The aim of this series is to determine at which number of layers the minimum direct gap of InS (P6_3/mmc) reaches 2.077 eV, within 0.050 eV. Calculations with vdW-DF-C09 in SIESTA 5.4.2 are used to answer this. Only the settings 1, 2, 3 and 4 layers are open to calculation in the present work.

The initial run was made at 3 layers and produced 1.218 eV. The value falls short of the target, but from one run it cannot be told which way to go. A second calculation at 4 layers was carried out for this reason and yielded 1.082 eV.

The last step went in the wrong direction, so the next run was made on the other side, at 2 layers. It gave 1.481 eV. The direction of the last step was correct, but its size was not sufficient. Proceeding further to 1 layer gave 2.105 eV. The tolerance is met, and the search is accordingly closed.